Calculations with LDA, run in GPAW, were used to find the pressure that brings the band gap of Bi2Se3 (Pnma) to 0.599 eV, allowing a deviation of 0.010 eV. For this question the available runs cover 0, 1.5, 3 and 6 GPa only.

At 0 GPa, the starting point, the calculation yields 0.796 eV.

Too high at the extreme setting, so the next run moves inward. At 3 GPa the result is 0.678 eV.

Taking a straight line through the previous two runs, the target falls at about 5.0 GPa, and the closest setting that can be used, 6 GPa, produces 0.595 eV.

This result lies within the tolerance, and the search ends.